The task is set for BaSrTi2O6 (Pmm2). At which pressure does its volume per atom come to 11.45 Å³, within 0.03 Å³? Calculations with PET-OMAD-S+D3(BJ) in UPET 0.3.1 are used to answer this. Only the settings 0, 3, 6 and 9 GPa are available for runs.

At 0 GPa, a first value of 11.93 Å³ is obtained. The present value is too high. The side to search is set by a known relation: pressure lowers the volume per atom. Accordingly 6 GPa is used. It yields 11.54 Å³. The step went the right way. It fell short, so 9 GPa is taken next. It gives 11.39 Å³. Between 6 GPa and 9 GPa, no further settings are available. The target of 11.45 Å³ falls between their results, but neither is within the tolerance. The closer value, 11.39 Å³, is given by 9 GPa. By a straight line between the two results, the target would be reached at about 7.8 GPa.